Which strain along [11-20] under uniaxial stress brings the volume per atom of MgZnO2 (P3m1) to 11.926 Å³, give or take 0.009 Å³? The answer comes from PBEsol calculations in GPAW. No values are stored for settings other than -3, -1.5, 0, +1.5 and +3 %.

First, at 0 %: 11.857 Å³. It is known that stretching a crystal usually gives it more volume. With the current value too low, the next setting is +1.5 %, and it gives 11.896 Å³.

Drawing a straight line through the last two results puts the target near +2.7 %. The closest setting on offer, +3 %, gives 11.925 Å³. With the target of 11.926 Å³ met within the tolerance, the search ends.